One at a time, 14 films with (111) faces are calculated with PBEsol in VASP until one has a surface energy of 3.201 J/m², within 0.090 J/m².

From earlier calculations, the candidates have the following values of mean nearest-neighbour distance.

\begin{tabular}{lrrr}
\hline
candidate & crystal structure & film & mean nearest-neighbour distance (Å) \\
\hline
HfIr3(111) & Cu3Au type & 6.8 Å & 2.7146 \\
Cu(111) & fcc & 22.6 Å & 2.5154 \\
Cs2TeI6(111) & Fm-3m & 6.7 Å & 3.1452 \\
NiAs2(111) & fluorite & 6.7 Å & 2.4600 \\
TiPt3(111) & Cu3Au type & 9.0 Å & 2.6257 \\
Co(111) & fcc & 4.0 Å & 2.3585 \\
Fe3Pd(111) & Cu3Au type & 4.2 Å & 2.4399 \\
LaSn3(111) & Cu3Au type & 10.9 Å & 3.2058 \\
TaCo3(111) & Cu3Au type & 4.1 Å & 2.4198 \\
Cu3Pt(111) & Cu3Au type & 8.5 Å & 2.5622 \\
Fe(111) & bcc & 8.9 Å & 2.3424 \\
TiPd3(111) & Cu3Au type & 6.7 Å & 2.6633 \\
TiCo3(111) & Cu3Au type & 8.2 Å & 2.4518 \\
MnNi3(111) & Cu3Au type & 6.1 Å & 2.4507 \\
\hline
\end{tabular}

Earlier results suggest a rule for films with (111) faces. Those with a larger mean nearest-neighbour distance mostly show a lower surface energy, and the next candidate is picked accordingly. Starting with LaSn3(111), the result is 0.651 J/m². Since the value is too low, NiAs2(111) is chosen for its smaller mean nearest-neighbour distance of 2.4600 Å. Its result is 0.695 J/m². Below the target, so the search moves to a smaller mean nearest-neighbour distance. Fe(111), with 2.3424 Å, gives 3.183 J/m². This is the crystal in question, and the search ends.